**Which of the crystals of space group P-4m2 has the wanted Debye temperature**

The task is to find, among 16 crystals of space group P-4m2, one with a Debye temperature of 524.1 K, give or take 10.0 K. Each candidate is calculated in turn with MACE-MPA-0 in MACE 0.3.16.

The mean nearest-neighbour distance of every candidate is known from previous calculations. Here they are.

```
candidate   mean nearest-neighbour distance (Å)
Co3Pd3PtW                                2.6105
FeCo3Ni3Pt                               2.5130
ScInN2                                   2.1341
VAlN2                                    1.9116
Al4Bi2SbAs                               2.6511
Ga3CuP2Se2                               2.3968
Co4Ni3Cu                                 2.4860
GaBP2                                    2.1053
GeSnPb2                                  2.8146
SiC3                                     1.6949
ZrSnC2                                   2.1910
Pt2NCl                                   2.1475
MoSiC2                                   1.9220
ZnBeS2                                   2.1937
Fe2Co3Ni3                                2.5048
AlBP2                                    2.1111
```

Earlier results for crystals of space group P-4m2 show a pattern. Those with a larger mean nearest-neighbour distance mostly have a lower Debye temperature. That helps steer the search.

1. Starting with GaBP2, we get 483.1 K.
2. This is below the target. A candidate with a smaller mean nearest-neighbour distance should help, and MoSiC2 has one, at 1.9220 Å. Its result is 529.6 K.

That result is close enough to the target of 524.1 K. The search ends with this crystal.